Search over pressure for a chosen density of states near the Fermi level in RuPBr (P-6m2)

The question is which pressure gives RuPBr (P-6m2) a density of states near the Fermi level of 0.380 states/eV per atom, within 0.004 states/eV per atom. It is answered by calculations with r2SCAN, carried out in the unnamed code. All crystal structures were relaxed beforehand with rVV10. Calculations are available only at the following settings: 0, 0.5, 1 and 1.5 GPa.

A first calculation at 0 GPa gives 0.541 states/eV per atom. The first run was made at a setting at one end of the range, and its value was too high, so only settings on one side remain. The next run therefore uses 0.5 GPa, which gives 0.379 states/eV per atom. The result agrees with the target of 0.380 states/eV per atom within the tolerance, so the search stops here. Between the runs, interpolation puts exactly 0.380 states/eV per atom at about 0.497 GPa.